I search 13 crystals of space group Fm-3m for a maximum zone-centre phonon frequency without LO shift of 679.6 cm⁻¹, within 70.0 cm⁻¹, calculating each candidate in turn with PBEsol in Quantum ESPRESSO.

Earlier calculations provide the volume per atom for all candidates, as follows.

```
candidate,volume per atom (Å³)
Cs2AgBiCl6,30.4
Ba2ZnMoO6,13.2
Mg2OsH6,8.0
Na2PtH6,10.6
Na2LiAlH6,9.7
Cs2AgBiBr6,35.0
V3Fe,11.9
Rb2NaRhF6,15.3
Rb2PdCl6,26.6
Ba2TiPbO6,14.0
Cs2NaYF6,18.3
Ag2SiF6,12.4
CaMoPb2O6,14.0
```

The choice follows what earlier results show for crystals of space group Fm-3m, namely that the maximum zone-centre phonon frequency without LO shift tends to fall as the volume per atom rises. The first candidate is Na2LiAlH6, with a maximum zone-centre phonon frequency without LO shift of 1645.9 cm⁻¹. Above the target. A crystal with a larger volume per atom comes next, Cs2NaYF6 with 18.3 Å³, giving 469.1 cm⁻¹. A linear estimate from the last two results gives a volume per atom of roughly 16.8 Å³. The closest remaining candidate is Rb2NaRhF6 (15.3 Å³), which yields 541.8 cm⁻¹. The straight line through the last two results crosses the target at a volume per atom near 9.6 Å³. The nearest candidate still open is Na2PtH6, with 10.6 Å³, and its result is 2115.4 cm⁻¹. That is too high, so I take a crystal with a larger volume per atom next: Ba2TiPbO6, whose volume per atom is 14.0 Å³. It gives 726.0 cm⁻¹. The result lies within the tolerance, so this crystal is the one sought.